Here the search runs over 13 crystals that contain silicon: the aim is a minimum direct gap of 0.51 eV, within 0.10 eV, and each candidate is calculated on its own with PBEsol in FLEUR. The structures used here come from an earlier relaxation with LDA, a different method from the one used for the values.

Each candidate comes with a known mean atomic mass, listed here:

```
candidate	mean atomic mass (u)
SiGeO4 (I4_1md)	27.45
SiGe (wurtzite)	50.36
SiGe (zinc blende)	50.36
HfSiO4 (I-4m2)	45.10
SiGeO4 (Cmmm)	27.45
RuSi (P2_13)	64.58
Si3Ge4Sn (P-43m)	61.69
TiSiC2 (P6_3mc)	24.99
HfSiO4 (Cmmm)	45.10
SnSiO4 (I4_1md)	35.13
TiSiO4 (Cmmm)	23.32
SnSiO4 (Cmmm)	35.13
SiGe2 (Pmn2_1)	57.78
```

Among crystals that contain silicon, a higher mean atomic mass has usually gone together with a smaller minimum direct gap. That pattern steers the search.

The first candidate is Si3Ge4Sn, with a minimum direct gap of 0.25 eV. The last result is too low. Going to a lower mean atomic mass means SiGe (wurtzite), with 50.36 u, and its result is 0.45 eV. This is the crystal being sought, so the search ends here.